**A target bulk modulus among crystals that contain selenium**

Which of 10 crystals that contain selenium has a bulk modulus of 14 GPa, within 2 GPa? We calculate the bulk modulus for one candidate at a time with r2SCAN in the unnamed plane-wave code.

Before starting, we gather the volumes per atom of the candidates from earlier calculations, as shown in the table below.

| candidate | volume per atom (Å³) |
|---|---|
| Rb2SeBr6 (Fm-3m) | 33.383 |
| Cd2HgSe2S (P3m1) | 27.880 |
| Ga4Cu2P2Se3S (C2) | 20.720 |
| BaZrSe3 (Pnma) | 27.916 |
| NiSe (NiAs type) | 15.196 |
| Zn4TeSe2S (I-42m) | 23.223 |
| GeSn2Te3Se (Cm) | 30.501 |
| Na2Se (P6_3/mmc) | 22.635 |
| In2Ag2TeSe3 (Fmm2) | 29.418 |
| ZnCdSeS (Pmm2) | 23.930 |

Among crystals that contain selenium, a larger volume per atom has mostly gone together with a lower bulk modulus in earlier results. This helps us decide which candidate to try.

Our first choice is Ga4Cu2P2Se3S. Its bulk modulus is 78 GPa.

The result is above the target, so we pick a crystal with a larger volume per atom. GeSn2Te3Se, at 30.501 Å³, gives 36 GPa.

Too high, so we move to a larger volume per atom and try Rb2SeBr6 (33.383 Å³). Its result is 14 GPa.

So this is the crystal in question, and no further candidates need to be checked.